The aim here is to find the shear strain between [001] and [100] at which GePbSeS (Pmn2_1) has a minimum direct gap of 0.545 eV, within 0.006 eV. The minimum direct gap was calculated with RPBE in GPAW. All structures were taken from an earlier relaxation with PBEsol. The setting can take only the values 0, +1.5, +3 and +4.5 %, and no other values were available for the calculations.

We started at 0 %, which gives 0.465 eV. Because the first run was made at an extreme setting and its value came out too low, the search can move in one direction only. With +1.5 %, the result is 0.495 eV.

Fitting a straight line to the last two points gives an estimate of about +4.0 %. The next run is at the nearest available setting, +4.5 %, and gives 0.590 eV. A straight line through the last two runs reaches the target at about +3.1 %. The nearest available setting is +3 %, which gives 0.542 eV. The result falls within the tolerance, which completes the search after four runs.